## Finding the share of As replaced by P that gives ZnAlAsS (R3m) the wanted lattice parameter b

Here the target is a lattice parameter b of 3.9070 Å for ZnAlAsS (R3m), within 0.0050 Å, and the quantity we vary is the share of As replaced by P. Calculations are done with PET-OMat-S in UPET. Keep in mind that calculations are available only at 0, 33.3, 66.7 and 100 %, so the answer has to be one of these settings.

Starting at 100 %, we find 3.8774 Å. A value that is too low at an extreme setting leaves only one direction open. Accordingly, 33.3 % was examined next, and it gave 3.9416 Å. A linear estimate from the last two points puts the target near 69 %. We take the closest setting, 66.7 %, and obtain 3.9088 Å. This is within the tolerance, so the search stops here.